Calculations at the MACE-MPA-0 level with MACE were used to find the strain along [0001] under uniaxial stress for which the mean nearest-neighbour distance of LiFe6SiGe3 (R3m) equals 2.4203 Å to within 0.0020 Å. No runs are possible at settings other than -3.6, -2.4, -1.2 and 0 %.

The first calculation, performed at 0 %, yielded 2.4347 Å. The value obtained so far was too high. Since stretching a crystal usually moves its atoms apart, the search moved to -2.4 %, which gave 2.4035 Å. A linear estimate based on the last two results places the target near -1.1 %. The closest available setting is -1.2 %, at which 2.4190 Å was obtained. The deviation from the target of 2.4203 Å is smaller than the tolerance, and the search was stopped at this point.